At which strain along [0001] under uniaxial stress does the minimum direct gap of GaIn3Se4 (P3m1) reach 0.285 eV, within 0.007 eV? This was determined by LDA calculations in CP2K 2026.2. The available settings are limited to -1, -0.5, 0, +0.5 and +1 %.

At 0 %, the initial calculation yields 0.245 eV. Being below the target, the first value does not by itself indicate how to proceed, so −0.5 % is tried next and gives 0.210 eV. A straight line through the last two runs reaches the target at about +0.57 %. The nearest available setting, +0.5 %, gives 0.282 eV. The result is within the tolerance, so no further runs are needed. The search required three runs in total.